Calculations with PBE+D3(BJ) in VASP are used to find which of 11 crystals that contain lead has a maximum zone-centre phonon frequency without LO shift of 562.7 cm⁻¹ to within 20.0 cm⁻¹, treating one candidate at a time. For each candidate, the mean nearest-neighbour distance has already been calculated. The values are as follows.

```
candidate,structure,mean nearest-neighbour distance (Å)
SnPb3I8,P2/m,3.22
SrPbPI,Pmm2,2.88
ZrPbI2O2,P4mm,2.58
SnPbI4,P2/m,3.20
BaPbPI,Pmm2,2.97
MgPbO2,P4mm,2.11
ZnPbNCl,P3m1,2.13
ZnPb3O4,P4mm,2.23
SnPbBiP,R3m,2.67
HgPbI4,R-3m,3.14
SiPbS4,P-4m2,2.34
```

Earlier results show a trend for crystals that contain lead: those with a larger mean nearest-neighbour distance mostly have a lower maximum zone-centre phonon frequency without LO shift. Candidates are chosen with this in mind.

Beginning with SnPb3I8, the calculation yields a maximum zone-centre phonon frequency without LO shift of 128.8 cm⁻¹. The result lies below the target. Moving to a smaller mean nearest-neighbour distance, the next candidate is ZnPb3O4 (2.23 Å), which gives 476.5 cm⁻¹. To bring the result up, a candidate with a smaller mean nearest-neighbour distance is needed. The next calculation is for MgPbO2, with a mean nearest-neighbour distance of 2.11 Å, and gives 551.7 cm⁻¹. This lies within the tolerance, and the crystal is accordingly the one being looked for.